The aim is to find the biaxial strain in the (001) plane at which the volume per atom of CaHfNi2C2 (P-4m2) reaches 13.0 Å³, within 0.1 Å³. This is determined by calculations with LDA in VASP. Runs can be carried out at -3, -2, -1 and 0 % only.

Starting at 0 %, the value obtained is 13.7 Å³. With the value too high, the relation that stretching a crystal usually gives it more volume determines the side on which to continue. The run at −2 % returns 13.3 Å³. From the last two points, a linear estimate puts the target at roughly −3.5 %. Using −3 %, the nearest available setting, the calculation gives 13.1 Å³. As this lies within the tolerance, the search terminates here.